# Finding a crystal with a given band gap among crystals that contain zirconium

This search runs through 10 crystals that contain zirconium, one calculation at a time, until one has a band gap of 3.17 eV, within 0.10 eV. All calculations use PBE in GPAW 26.7.0. The crystal structures used here had been relaxed beforehand with a different method, PBEsol.

The following table shows the mean atomic mass of each candidate, a property available before the search begins.

| candidate | structure | mean atomic mass (u) |
|---|---|---|
| Zr2HfO6 | I4/mmm | 50.77 |
| CaZr2PbS6 | Pmm2 | 62.21 |
| ZrHfVO6 | P3m1 | 46.29 |
| ZrHf3C4 | Cmmm | 84.34 |
| Na2CaZrS4 | Pc | 38.19 |
| ZrMn2 | P6_3/mmc | 67.03 |
| ZrSi2O6 | C222 | 27.04 |
| ZrHfTi2O8 | I-4 | 41.12 |
| Zr3Ga2Cu4 | P-62m | 74.14 |
| ZrMoN2 | P-6m2 | 53.80 |

Among crystals that contain zirconium, a higher mean atomic mass has mostly gone together with a smaller band gap in earlier results, and the search makes use of this.

1. We start with Zr3Ga2Cu4. Its band gap is 0.00 eV.
2. Since the value falls short, the search moves to ZrHfTi2O8, whose mean atomic mass of 41.12 u is lower. It gives 3.11 eV.

This is close enough to the target of 3.17 eV, so this crystal is the one the search was looking for, found after two runs.